**NiPtW2 (Pmmm): adjusting biaxial strain in the (001) plane to reach a chosen volume per atom**

Task for NiPtW2 (Pmmm): tune the biaxial strain in the (001) plane until the volume per atom hits 14.569 Å³, within 0.020 Å³. All runs use PBE in SIESTA. We can run the calculations only at 0, +0.5, +1 and +1.5 %.

We begin with +0.5 %, which yields 14.673 Å³. So far the value is too high, and stretching a crystal usually gives it more volume. This points to 0 % as the next setting. It gives 14.576 Å³. This meets the target of 14.569 Å³, so no further runs are needed.